The question is which of 15 crystals of space group P3m1 has a shear modulus within 4.00 GPa of 121.92 GPa. MACE-MPA-0 calculations in MACE are done for one candidate at a time.

The table below lists the volume per atom of each candidate, taken from earlier calculations.

```
candidate     volume per atom (Å³)
Cd6SeS5                       26.9
MgZn2CdSe4                    26.2
Mg2Mn4SeS5                    23.5
Al2B2AsPN2                    12.2
HfWMo2N4                      10.6
Mg2HgS3                       24.5
AlGa3In4N8                    13.8
TaCrWN3                        9.9
Rb2KTa3O9                     13.5
Co5Pt3SiGe3                   13.3
Zn2CdCuO4                     13.3
Ni5Ru2Si2Ge2                  12.9
CdHg2Se3                      30.9
MnFe2NiGe2                    12.3
V3CrMoN5                       8.9
```

The choice was guided by earlier results for crystals of space group P3m1, in which a larger volume per atom mostly comes with a lower shear modulus.

The first calculation is for MnFe2NiGe2 and gives 53.54 GPa. The result is too low, so a crystal with a smaller volume per atom is chosen next: V3CrMoN5, with 8.9 Å³. It gives 122.89 GPa. The search ends here, as this crystal fits the target. In total, two runs were made.